Search over biaxial strain in the (001) plane for Mn6GaInC2 (P4/mmm). Target density: 7.43 g/cm³ within 0.03 g/cm³. Each run is a PBE calculation in GPAW 26.7.0. The choice is limited to -3, -1.5, 0, +1.5 and +3 %. Runs at other settings are not possible.

The search starts at -1.5 %, which gives 7.80 g/cm³. The result is too high. From physics, stretching a crystal usually lowers its density. That points to +1.5 % as the next setting. +1.5 % gives 7.49 g/cm³. The change was in the right direction. A further step to +3 % gives 7.41 g/cm³. The value is within the tolerance. The target was 7.43 g/cm³. Runs made: three runs.

The runs described so far are collected in the table below, first to last.

| strain (%) | density (g/cm³) |
|---|---|
| -1.5 | 7.80 |
| 1.5 | 7.49 |
| 3 | 7.41 |